**Adjustment of share of Ti replaced by Zr to meet a lattice parameter c specification for TiSe2 (CdI2 type)**

To find the share of Ti replaced by Zr that brings the lattice parameter c of TiSe2 (CdI2 type) to 6.17 Å (within 0.01 Å), a series of r2SCAN+D3(BJ) calculations was run in VASP. Only the following settings can be checked: 0, 25, 50, 75 and 100 %.

Run 1 was made at 50 % and gave 6.08 Å. Since the value is too low and the direction is not yet known, a second run was made at 25 %. It gives 6.06 Å. The last step went the wrong way, so 100 %, on the other side, is next. It gives 6.17 Å. Since this is within tolerance, the search ends after three runs.